## Finding the thickness of a film with (001) faces at which CaSe (rock salt) reaches a target band gap

The goal is a band gap of 2.279 eV for CaSe (rock salt), within 0.006 eV, by adjusting the thickness of a film with (001) faces. The runs below were done with PBE in Quantum ESPRESSO. The set of settings is fixed at 8.9, 11.9, 14.9 and 17.9 Å, and runs outside that set are not possible.

The first calculation is at 14.9 Å and yields 2.185 eV. That is too low, and from one run alone it is not clear which way to go, so a second run is made at 8.9 Å. It gives 2.277 eV. This result is close enough to 2.279 eV, and the search ends after two runs.